Crystals that contain magnesium: screening by transverse speed of sound

Search among 12 crystals that contain magnesium for one with a transverse speed of sound of 2.159 km/s, with a tolerance of 0.050 km/s. The transverse speed of sound of each candidate is calculated in turn, with MACE-MPA-0 in MACE 0.3.16.

Below, each candidate with its mean atomic mass, which is known beforehand.

| candidate | mean atomic mass (u) |
|---|---|
| Na4Mg2SeS3 (Fmm2) | 31.57 |
| Mg6TeSe5 (P31m) | 55.69 |
| MgHfIn2O6 (P-3m1) | 52.84 |
| MgGePN (P3m1) | 35.48 |
| Mg3PbS4 (Pm-3m) | 51.04 |
| Mg5ZnSe6 (C2/m) | 55.06 |
| MgCdGe2O6 (R3) | 37.80 |
| Mg3B2Se6 (Pnnm) | 51.67 |
| Mg3Zn2CdSe6 (P31m) | 65.83 |
| Mg3GaInO6 (R3m) | 32.13 |
| MgZn2Se3 (Imm2) | 65.33 |
| LiMgP (Pnma) | 20.74 |

Previous data on crystals that contain magnesium link a higher mean atomic mass to a lower transverse speed of sound in most cases, and that steers which candidate comes next. First candidate: MgCdGe2O6, with a transverse speed of sound of 3.557 km/s. The result lies above the target, so the search moves to a higher mean atomic mass. Mg3Zn2CdSe6, at 65.83 u, gives 2.130 km/s. This is the crystal we were looking for, so the search stops here.